This page records a search for the pressure that gives Ge4Te3Se (Pm) a volume per atom of 25.583 Å³, within 0.200 Å³. All runs were made with PET-MAD-S 1.6 in UPET 0.3.1. The runs are restricted to 0, 2, 4 and 6 GPa.

A starting run at 0 GPa yields 26.979 Å³. Because pressure lowers the volume per atom, a value that is too high indicates on which side the next setting should lie. The setting 4 GPa was taken and yielded 24.438 Å³. A straight line through the last two runs reaches the target at about 2.2 GPa. The nearest available setting, 2 GPa, gives 25.468 Å³. With this, the target of 25.583 Å³ is met within the tolerance, and the search is ended.